Here the share of S replaced by Se is varied until the lattice parameter a of Na5InS4 (P2_1/m) lies within 0.0100 Å of 6.6970 Å. Every run uses PBEsol and the program VASP 6.6.1. The settings at which a run can be made are 0, 37.5, 50, 87.5 and 100 %, and none besides.

We begin at 100 % and obtain 6.9494 Å. The opening run, at an extreme setting, gave too high a value. That leaves settings on a single side. Next is 50 %, with a result of 6.8127 Å.

From a linear estimate, about 8 % should hit the target. The closest available setting is 0 %, and its result is 6.7004 Å. We are within the tolerance, so the search is complete.